Among 14 crystals that contain zirconium, I looked for one with a formation energy of -0.506 eV/atom, within 0.100 eV/atom, calculating the formation energy with LAK in VASP for one candidate at a time.

Each candidate's mean atomic mass, known in advance, is given below:

```
candidate,structure,mean atomic mass (u)
Ca2ZrHfO6,Fm-3m,45
ZrTiSi2O8,P-4m2,27
ZrHfSn2O6,P4/mmm,60
SrZrO3,cubic perovskite,45
ZrS,NiAs type,62
ZrMoCN,R3m,53
ZrHfN2,P4/mmm,74
SrZrAl2O6,R32,33
ZrTa2SiC4,P3m1,66
ZrTaC2,P4/mmm,74
Zr4HfN5,I4/m,61
CaZrO3,cubic perovskite,36
ZrAlAu,half-Heusler,105
ZrTaV2Ge2,P4mm,87
```

For crystals that contain zirconium, earlier results indicate that the formation energy is mostly higher where the mean atomic mass is higher. The choice of candidates followed this.

For SrZrO3, the first candidate, the result was -3.613 eV/atom. As the value was too low, I moved to ZrAlAu, whose mean atomic mass of 105 u is higher. It gave -0.575 eV/atom. The search can stop here, as this crystal matches the target value, -0.506 eV/atom.